In this example we search for a value of the biaxial strain in the (100) plane. At that value, the in-plane stress of Al3GaSb3As (Cm) should be 1.25 GPa, give or take 0.30 GPa. We use LDA in SIESTA 5.4.2 for every run. Keep in mind that only a few settings are available. They are -2, -1, +1 and +2 %.

First we try −1 %. We obtain −1.34 GPa. The current value is too low. Here the physics helps, since more stretching needs more tensile stress. The next setting is therefore +1 %. It gives 1.25 GPa. We are done. The run at +1 % gives 1.25 GPa, close enough to 1.25 GPa. In total we needed two runs.